## A crystal with a chosen surface energy among films with (11-20) faces

We search 9 films with (11-20) faces for one with a surface energy of 1.127 J/m² within 0.050 J/m², calculating the surface energy with PET-OMAD-S in UPET 0.3.1 for one candidate at a time.

The following table gives the mean nearest-neighbour distance of each candidate as obtained in earlier calculations.

```
candidate          crystal structure   film  mean nearest-neighbour distance (Å)
LiNbO3(11-20)                    R3c  5.2 Å                                 1.87
GaAlSb2(11-20)                   R3m  8.8 Å                                 2.65
Cd2TeSe(11-20)                  P3m1  6.8 Å                                 2.64
MgTiAu2Ge2(11-20)                R3m  4.3 Å                                 2.50
MgBC(11-20)                    P-6m2  4.3 Å                                 1.83
GeSn2Pb3(11-20)                 P3m1  7.1 Å                                 2.88
InSb(11-20)                 wurtzite  6.9 Å                                 2.80
InAlN2(11-20)                    R3m  6.6 Å                                 1.90
MgSnSeS(11-20)                   R3m  7.8 Å                                 2.52
```

In earlier results for films with (11-20) faces, the surface energy is mostly lower where the mean nearest-neighbour distance is larger. This guides which candidate we examine next.

Starting with MgBC(11-20), we find a surface energy of 1.721 J/m². Since the result is too high, the next candidate has a larger mean nearest-neighbour distance. For MgTiAu2Ge2(11-20) (2.50 Å), we obtain 1.148 J/m². This crystal meets the requirement, and no further candidates need checking.